### Crystals of space group C2/m: locating a crystal with a prescribed refractive index

To identify a crystal with a refractive index of 2.03 (tolerance 0.04) among 14 crystals of space group C2/m, PBEsol calculations were run in VASP 6.6.1 for one candidate at a time.

For each candidate, the band gap was already available from earlier calculations and is listed here.

| candidate | band gap (eV) |
|---|---|
| La2LuAlO6 | 3.8 |
| Li6H5F | 3.7 |
| Mg3ZnS4 | 1.7 |
| Sc2Al2InN5 | 1.7 |
| Ba2LaNbO6 | 3.1 |
| K2BrCl | 4.5 |
| YScAl2N4 | 0.7 |
| CaC2 | 2.1 |
| ZnPb2O3 | 1.8 |
| VInO4 | 2.9 |
| Ba2Ag2O3 | 1.8 |
| Sc2GaIn3N6 | 1.6 |
| MgTiO3 | 2.8 |
| HfTiGe2O8 | 1.4 |

Earlier results for crystals of space group C2/m had shown a tendency for those with a larger band gap to have a lower refractive index, and the search made use of this.

The search began with Ba2Ag2O3, which gave 2.17. As the last result was too high, the search moved to a larger band gap and took CaC2 (2.1 eV), giving 2.02. This value agreed with the target of 2.03 within the tolerance, and the crystal was taken as the one sought.